Our task is to find the biaxial strain in the (001) plane at which CdSe (zinc blende) has a density of 5.71 g/cm³, within 0.01 g/cm³. Calculations with bond-order, run in LAMMPS, will answer it. The choice is restricted to -1, -0.5, 0, +0.5 and +1 %, since these are the only settings at which a run can be made.

We begin at 0 % and obtain 5.76 g/cm³. So far the value is too high. Physics gives a clear hint here: stretching a crystal usually lowers its density. Following that hint, we move to +0.5 % and obtain 5.74 g/cm³. The last two points, joined by a straight line, reach the target at about +1.25 %. At +1 %, the nearest setting, the result is 5.71 g/cm³. This is within the tolerance, and the search ends here after three runs.